## Finding a crystal with a target band gap among crystals of space group I-4

I looked for a crystal among 12 crystals of space group I-4 whose band gap is 0.85 eV to within 0.10 eV, computing one at a time with PBEsol in the unnamed code. Earlier calculations give the volume per atom of each candidate:

```
candidate	volume per atom (Å³)
Ga5AsP4	20.6
GaInCu2Se4	22.8
GaPO4	15.0
GaCu2BSe4	18.9
SrCaTiPbO6	12.8
BeCu2GeTe4	25.0
MgZn4O5	11.8
NbPS4	24.6
InCu2BSe4	20.1
MgCdSi2As4	23.5
Si5GeN8	9.9
CdCuAgSnSe4	25.5
```

Going by past results for crystals of space group I-4, those with a larger volume per atom mostly show a smaller band gap, and the candidate is chosen accordingly.

The first candidate is BeCu2GeTe4, with a band gap of 0.00 eV. Too low. A smaller volume per atom should help, so the next candidate is GaInCu2Se4, with a volume per atom of 22.8 Å³. It gives 0.00 eV. As the value fell short of the target, InCu2BSe4, whose volume per atom is smaller at 20.1 Å³, was calculated next and gave 0.57 eV. A straight line through the last two results puts the target at a volume per atom of about 18.8 Å³. Closest among those left is GaCu2BSe4 (18.9 Å³), which gives 0.91 eV. So this one matches 0.85 eV, and the search ends here.